Search over biaxial strain in the (0001) plane for a target minimum direct gap in AlN (wurtzite)

Search log for AlN (wurtzite): which biaxial strain in the (0001) plane gives a minimum direct gap of 4.68 eV, with a tolerance of 0.02 eV? Each point is a PW91 calculation in FLEUR MaX-R8.1. Before these calculations, all crystal structures had been relaxed with LDA. We can run at -2.4, -1.6, -0.8 and 0 %, with nothing in between.

Run 1, at 0 %, comes out at 4.37 eV. Undershoot on run one, taken at the limit of the settings. Moving inward to -1.6 %, the value is 4.69 eV. Close enough to 4.68 eV. Done after two runs.